# Finding the share of S replaced by Se that gives ZrTiS4 (Cmmm) the wanted volume per atom

At what share of S replaced by Se does ZrTiS4 (Cmmm) reach a volume per atom of 23.0 Å³, within 0.2 Å³? To find out, I run calculations with MACE-MPA-0 in MACE. Runs are possible only at the following settings: 0, 25, 50, 75 and 100 %.

First run: at 75 %, the value is 24.1 Å³. The value is too high, but one point does not show the direction. I try 100 % next, which gives 25.3 Å³.

A linear estimate from the last two points puts the target near 52 %. I run at 50 %, the closest setting, and get 22.9 Å³. The target is reached at 50 %, where the value is 22.9 Å³. In total, three runs were made.